Calculations with MACE-MPA-0 in MACE 0.3.16 are used to find the strain along [001] under uniaxial stress at which the mean nearest-neighbour distance of Ga4SbAs3 (Cm) equals 2.5078 Å to within 0.0008 Å. Only the settings -1.5, 0, +1.5 and +3 % were available for the runs.

Starting at 0 %, the calculation gives 2.5141 Å. It is known that stretching a crystal usually moves its atoms apart. With the present value too high, the next run therefore uses -1.5 %, which yields 2.5076 Å. This is within the tolerance, so the search ends here. By interpolation between the runs, the exact value of 2.5078 Å corresponds to about -1.45 %.